## Finding the pressure at which CF4 (C2/c) reaches a chosen volume per atom

For CF4 (C2/c), the question is what pressure gives a volume per atom of 12.1 Å³, within 0.2 Å³. Runs at different settings were calculated in the unnamed code with r2SCAN+D4. Only a fixed set of settings is available for the runs, namely 0, 1, 2, 3 and 4 GPa.

A first run is made at 3 GPa, and it gives 10.4 Å³. At this stage the value is too low. Since pressure lowers the volume per atom, the search moved to 2 GPa, and the calculation there gave 10.8 Å³. The direction was right, but the step was not large enough, so 0 GPa is tried next and gives 12.6 Å³. Drawing a straight line through the last two results puts the target at about 0.6 GPa. The closest available setting is 1 GPa, and there the value is 11.4 Å³. The search ends without a match. The results for 0 GPa and 1 GPa bracket the target of 12.1 Å³, but both are outside the tolerance, and there is no setting between them. The nearest result is 12.6 Å³, from 0 GPa. Drawing a straight line between the two results gives an estimate of about 0.4 GPa for the target.